## Finding a crystal with the wanted band gap among crystals of space group P6_3mc

Our target is a band gap of 3.8 eV, within 0.2 eV, among 10 crystals of space group P6_3mc. The band gap is calculated one crystal at a time with LDA in Quantum ESPRESSO 7.5. The structures used here had already been relaxed with PBEsol.

Each candidate's mean atomic mass is known in advance, and the table lists it.

| candidate | mean atomic mass (u) |
|---|---|
| ZnS | 48.72 |
| HgS | 116.33 |
| TaSiC2 | 58.26 |
| SiPb6O8 | 93.29 |
| GePb3C2 | 119.71 |
| HfSiC2 | 57.65 |
| SiGeO4 | 27.45 |
| CdS | 72.23 |
| TiSiO4 | 23.32 |
| CaGe2 | 61.78 |

The choice is guided by earlier results for crystals of space group P6_3mc, in which those with a higher mean atomic mass mostly have a smaller band gap.

The first candidate is GePb3C2, and its band gap comes out as 0.0 eV. Too low, so we move to a lower mean atomic mass and try ZnS (48.72 u), which gives 2.0 eV. The value is too low. Going to a lower mean atomic mass, the next candidate is TiSiO4 at 23.32 u, giving 4.1 eV. By a linear estimate, the target should sit at a mean atomic mass near 26.95 u. So we try SiGeO4, whose mean atomic mass of 27.45 u is closest, and obtain 3.9 eV. This crystal meets the target, and we stop after four runs.